The search covers 9 films that contain lithium for a surface energy of 0.454 J/m², within 0.010 J/m². Each candidate is run separately with r2SCAN in GPAW 26.7.0.

From earlier calculations, the candidates have the following mean nearest-neighbour distances:

| candidate | crystal structure | film | mean nearest-neighbour distance (Å) |
|---|---|---|---|
| LiMgAs(110) | half-Heusler | 11.0 Å | 2.62 |
| LiC(100) | Immm | 7.3 Å | 1.71 |
| LiGaSe2(110) | I-42d | 8.3 Å | 2.39 |
| LiBr(001) | rock salt | 8.3 Å | 2.68 |
| Li2S(11-20) | P6_3/mmc | 9.7 Å | 2.31 |
| CsLiS(11-20) | P6_3/mmc | 4.3 Å | 2.61 |
| Li2Se(110) | antifluorite | 4.3 Å | 2.51 |
| LiI(110) | rock salt | 10.6 Å | 2.88 |
| LiCl(110) | rock salt | 9.0 Å | 2.46 |

For films that contain lithium, earlier results suggest that the surface energy is mostly lower where the mean nearest-neighbour distance is larger, so the choice follows the mean nearest-neighbour distance.

LiI(110) comes first. Its surface energy is 0.226 J/m².

Since the result falls short of the target, the next candidate is chosen with a smaller mean nearest-neighbour distance. This is LiCl(110), with a mean nearest-neighbour distance of 2.46 Å, and its calculation yields 0.406 J/m².

The result is too low. Next comes LiGaSe2(110), whose mean nearest-neighbour distance is smaller (2.39 Å). It gives 0.459 J/m².

This crystal fits the target, so the search stops here.